# Target mean nearest-neighbour distance for HgTe (rock salt): search over pressure

This search targets a mean nearest-neighbour distance of 3.028 Å, within 0.003 Å, for HgTe (rock salt), varying the pressure. All runs use r2SCAN in GPAW 26.7.0. Calculations are available only at the following settings: 0, 1, 2, 3 and 4 GPa.

The search starts at 0 GPa, with a result of 3.047 Å. It is known that pressure usually brings the atoms closer together. As the value was too high, the search moved to 2 GPa, and the result was 3.012 Å. A straight line through the last two runs reaches the target at about 1.1 GPa. The nearest available setting is 1 GPa, which gives 3.029 Å. This is within the tolerance, and the search was stopped after three runs.